Finding the pressure that gives Te (P3_121) its target lattice parameter a

Task for Te (P3_121): tune the pressure until the lattice parameter a hits 4.1177 Å, within 0.0100 Å. All runs use PBE+D3(BJ) in the unnamed plane-wave code. The only settings we can calculate are 0, 1.5, 3 and 4.5 GPa.

We begin with 0 GPa, which yields 4.3146 Å. We know that pressure usually shortens the lattice parameters. With the value too high, the next setting is 3 GPa, and it returns 4.1667 Å. From the last two runs a straight line gives roughly 4.0 GPa. We take 4.5 GPa as the nearest setting. Result: 4.1119 Å. That is within the tolerance. The search takes three runs in total.